The energy above the bulk of 9 sheets that contain selenium is calculated one candidate at a time, with PBE+D3 in SIESTA, until one reaches 0.34 J/m² within 0.01 J/m². Earlier calculations give the mean nearest-neighbour distance for each candidate, as follows.

| candidate | form | mean nearest-neighbour distance (Å) |
|---|---|---|
| Sb2TeSeS | single layer | 2.90 |
| Bi2Sb2Te3Se3 | 2 layers | 2.94 |
| LiSbSe2 | single layer | 2.72 |
| GaSe | 3 layers | 2.48 |
| BiSb3Te3Se3 | single layer | 2.91 |
| Sb4SeS5 | 2 layers | 2.75 |
| Sn4Se3S5 | 2 layers | 2.66 |
| Ga2In2Se3S | 2 layers | 2.56 |
| BiSbTe2Se | single layer | 3.01 |

Among sheets that contain selenium, those with a larger mean nearest-neighbour distance have mostly had a higher energy above the bulk in earlier results, and the search uses this.

The first candidate is Bi2Sb2Te3Se3, with an energy above the bulk of 0.43 J/m². The value lies above the target, so Sb4SeS5 is chosen for its smaller mean nearest-neighbour distance, 2.75 Å. It yields 0.35 J/m². This is within the tolerance, and the search stops at this crystal after two runs.